In this example, runs with PBE in VASP are made at different settings of biaxial strain in the (001) plane until the strain normal to the plane of BaZrSb6 (C2/m) lies within 0.3 % of 3.1 %. Calculations are available only at the following settings: -2.4, -1.2, +1.2 and +2.4 %.

The first run, at +2.4 %, gives -2.6 %. The value so far is too low. Since a crystal that is stretched in a plane usually gets thinner across it, the next setting is +1.2 %, which gives -1.3 %. A straight line through the last two runs reaches the target at about -2.9 %. The nearest available setting is -2.4 %, which gives 2.9 %. The target is reached within the tolerance after three runs, and the search ends here.

The following table gives the runs in the sequence in which they were carried out.

```
strain (%),normal strain (%)
2.4,-2.6
1.2,-1.3
-2.4,2.9
```